We search 10 crystals of two elements for a minimum direct gap of 1.45 eV, within 0.20 eV, with one HSE06 calculation in the unnamed code per candidate. Prior to these calculations, the structures were relaxed with r2SCAN+rVV10. The known mean atomic mass of the candidates is as follows:

```
candidate  structure  mean atomic mass (u)
BN          P6_3/mmc                  12.4
WSe2             R3m                 113.9
WTe2             R3m                 146.3
ZnS        rock salt                  48.7
WS2              R3m                  82.7
CS2           rutile                  25.4
Sb2Se3          Pnma                  96.1
BN             P-6m2                  12.4
Se2C          Pna2_1                  56.7
MoO3          P2_1/m                  36.0
```

The choice uses the trend found earlier for crystals of two elements: a higher mean atomic mass mostly comes with a smaller minimum direct gap.

1. The search begins with ZnS, with a minimum direct gap of 3.50 eV.
2. Being too high, the result calls for a higher mean atomic mass. WSe2, with 113.9 u, gives 2.04 eV.
3. The straight line through the last two results reaches the target near a mean atomic mass of 140.2 u. The nearest candidate left is WTe2 (146.3 u), with 1.47 eV.

It is thus the crystal sought, identified after three runs.